Calculations with PBE+D3(BJ) in VASP are used to find the biaxial strain in the (0001) plane at which the minimum direct gap of GaBP2 (R3m) equals 1.23 eV to within 0.01 eV. Only 0, +1, +2 and +3 % are available as settings for the runs.

At +3 %, the first calculation yields 0.99 eV. With +2 %, the next run gives 1.07 eV. This follows from the first run, which used the outermost setting and returned a value that was too low, so only one side of the range was left to search.

A straight line through the last two runs reaches the target at about 0.0 %. The nearest available setting, 0 %, gives 1.23 eV. This is within tolerance of the target, and the search ends.